For Ge3N4 (P31c), the minimum optical phonon frequency depends on the pressure. The aim is a minimum optical phonon frequency of 114.7 cm⁻¹, within 0.4 cm⁻¹. We calculate it with PET-MAD-S 1.6 in UPET. Only the settings 0, 4, 8 and 16 GPa can be computed. Values between them are not available.

The first setting is 0 GPa. It gives 116.7 cm⁻¹. The value from the first run is too high. That run used the outermost setting, so nothing lies further in that direction. We therefore turn to 4 GPa, and obtain 114.9 cm⁻¹. That value falls within the tolerance, and the search stops here.